Which biaxial strain in the (0001) plane gives V2SiS2N2 (P-6m2) the wanted maximum zone-centre phonon frequency without LO shift

Problem: at which biaxial strain in the (0001) plane does the maximum zone-centre phonon frequency without LO shift of V2SiS2N2 (P-6m2) reach 992.0 cm⁻¹, within 5.0 cm⁻¹? I answer this with PBE calculations in Quantum ESPRESSO 7.5. Only the following settings can be computed: -2.4, -1.6, -0.8 and 0 %.

At 0 % I obtain 887.5 cm⁻¹. Starting from the extreme setting gave a value that is too low, so I move inward to −0.8 %. The result is 921.8 cm⁻¹. A straight line through the last two runs reaches the target at about −2.44 %. The nearest available setting is −2.4 %, which gives 993.1 cm⁻¹. The result lies within the tolerance, and I end the search.